We search for the pressure that brings the elastic constant C11 of CaMgC2O6 (R-3) to 287 GPa, with a tolerance of 4 GPa. Each run uses PBEsol in VASP. Only the settings 0, 4, 8 and 12 GPa are available for runs.

At 0 GPa, the first calculation yields 206 GPa. The first result, taken at an end of the range, was too low. This leaves only one direction open. Running with 8 GPa gives 262 GPa. A straight line through the last two runs reaches the target at about 11.6 GPa. The nearest available setting is 12 GPa, which gives 289 GPa. This meets the target of 287 GPa within the tolerance, and the search stops.